This section describes a search among 12 crystals with the cubic Laves structure for a bulk modulus of 194.2 GPa (tolerance 7.0 GPa). Candidates were calculated sequentially with PBEsol in VASP. For reference, the values of mean nearest-neighbour distance obtained in earlier calculations are summarised below for all candidates.

```
candidate	mean nearest-neighbour distance (Å)
NaAu2	2.9154
LaMg2	3.2460
ZrZn2	2.7237
ZrNb2	2.9031
ZrCr2	2.6347
TaV2	2.6368
TiNi2	2.4742
NbW2	2.7816
ZrCd2	2.9540
LuAl2	2.8709
NaZn2	2.8241
LaAl2	3.0138
```

For crystals with the cubic Laves structure, earlier calculations indicate that the bulk modulus is mostly lower where the mean nearest-neighbour distance is larger. This relation informed the order in which candidates were examined.

The first candidate is ZrCd2, for which the bulk modulus comes out at 101.3 GPa. The value lies below the target. The next candidate, ZrZn2, has a smaller mean nearest-neighbour distance of 2.7237 Å and yields 117.3 GPa. As the result falls short of the target, we turned to TiNi2, whose mean nearest-neighbour distance is smaller (2.4742 Å). The calculated value is 202.2 GPa. As the result exceeds the target, we turned to ZrCr2, whose mean nearest-neighbour distance is larger (2.6347 Å). The calculated value is 194.3 GPa. This is the crystal sought, identified after four runs.